For TaSi2 (P6_422), we ask which thickness of a film with (0001) faces gives a mean nearest-neighbour distance of 2.5965 Å, with a tolerance of 0.0002 Å, and answer it with SevenNet-l3i5 runs in SevenNet. Runs can be performed at 6.6, 8.7, 10.9 and 13.1 Å, but not at any intermediate setting.

At 13.1 Å, the first result is 2.5928 Å.

Starting from an extreme setting, the first result came out too low. This leaves the settings on one side only, and the next run, with 10.9 Å, yields 2.5966 Å.

This lies within the tolerance, which completes the search.